# Searching crystals of space group C2/m for a wanted effective electron mass

The question is which of 11 crystals of space group C2/m has an effective electron mass of 0.904 mₑ, to within 0.030 mₑ. To answer it, we calculate the effective electron mass candidate by candidate, using PBEsol in VASP. The table below lists the minimum direct gap for each candidate, taken from earlier calculations.

| candidate | minimum direct gap (eV) |
|---|---|
| HfSiGe4N8 | 0.98 |
| Cs2BiSbTe4 | 1.21 |
| CdP2O6 | 3.38 |
| Hf2GeSnO8 | 2.07 |
| Sc2GaBiN4 | 1.81 |
| YGaInN3 | 0.89 |
| NaLi2Bi3S6 | 1.36 |
| Sc2Sn2O7 | 2.92 |
| Ta2CdO6 | 3.75 |
| LiGaSiO4 | 3.54 |
| ZrGe3O8 | 1.93 |

Earlier results for crystals of space group C2/m show that those with a larger minimum direct gap mostly have a larger effective electron mass. We use this to guide our choice.

1. Our first candidate, Hf2GeSnO8, gives 0.365 mₑ.
2. Too low. So we look for a larger minimum direct gap and choose LiGaSiO4, at 3.54 eV. Its result is 0.411 mₑ.
3. Since the result is too low, the next candidate should have a larger minimum direct gap. We take Ta2CdO6 (3.75 eV) and get 0.887 mₑ.

This crystal meets the target of 0.904 mₑ, so no more candidates need to be checked. In total the search took three runs.